**Data on LiLa2RuO6 (P2_1/c): biaxial strain in the (010) plane and the resulting volume per atom**

The volume per atom of LiLa2RuO6 (P2_1/c) is to be brought to 12.603 Å³, within 0.010 Å³, by adjusting the biaxial strain in the (010) plane. Each setting is calculated with PET-OMat-S using UPET 0.3.1. Calculations are available only at the following settings: -2.25, -1.5, -0.75 and 0 %.

A first calculation at −1.5 % gives 12.463 Å³. The next run uses 0 % and gives 12.606 Å³. This choice follows from the value so far being too low, since stretching a crystal usually gives it more volume. That is close enough to 12.603 Å³, and no further runs are made. In total two runs were needed. An interpolation between the runs places exactly 12.603 Å³ at about −0.031 %.